Candidate by candidate, EAM calculations in LAMMPS 22 Jul 2025 test 13 crystals of space group P4/mmm for a density within 0.400 g/cm³ of 16.014 g/cm³. The following table gives the known mean atomic mass of each candidate.

```
candidate	mean atomic mass (u)
Ti6AgAu	74.0
Fe6CoNi	56.6
Fe8Co7Pd	60.4
AlNi	42.8
Fe4CoPt5	125.8
FeCoNi2	58.0
FeCu	59.7
Fe6CoPt5	114.1
CoNiPt2	126.9
FeAg	81.9
FeNiPt2	126.2
Fe2CoCu	58.5
WMo2	125.2
```

The search draws on a trend in earlier results for crystals of space group P4/mmm. Those with a higher mean atomic mass mostly show a higher density.

The search starts with Ti6AgAu. Its density is 6.816 g/cm³. Too low. We turn to FeNiPt2, whose mean atomic mass is higher at 126.2 u, and obtain 16.465 g/cm³. On a straight line, the target sits at a mean atomic mass around 123.8 u. We pick WMo2, whose mean atomic mass of 125.2 u comes closest, and obtain 13.160 g/cm³. To raise the value, we try Fe4CoPt5, with a mean atomic mass of 125.8 u, which is higher. It returns 16.257 g/cm³. This is the crystal the search is after, found after four runs.